### Finding the strain along [001] under uniaxial stress that gives HfO2 (Pca2_1) the wanted volume per atom

Here's a search for the strain along [001] under uniaxial stress at which HfO2 (Pca2_1) has a volume per atom of 11.013 Å³ (tolerance 0.007 Å³). All runs are PET-OMat-S+D3(BJ), done in UPET. The calculations can only be done at -2.25, -1.5, -0.75 and 0 %. Any answer has to come from that set.

First run: 0 %, giving 11.064 Å³.

The value so far is too high. Since stretching a crystal usually gives it more volume, the next setting to try is −0.75 %, which gave 11.017 Å³. That sits within the tolerance of the target, so no further runs are needed. Total: two runs.